For ScFeCl6 (single layer), we seek the biaxial strain in its plane at which the ionisation energy comes to 7.354 eV within 0.004 eV, using PBE calculations in Quantum ESPRESSO. All structures were first relaxed with PBEsol and then used for these calculations. Calculations are available only at -1, 0, +1 and +2 %, so the answer must be chosen from these settings.

In the first run, at +2 %, the value obtained is 7.381 eV.

The value from the first run, made at a limiting setting, exceeds the target. The search therefore continues on the only side left, where +1 % gives 7.356 eV.

The result is within the tolerance, which ends the search after two runs.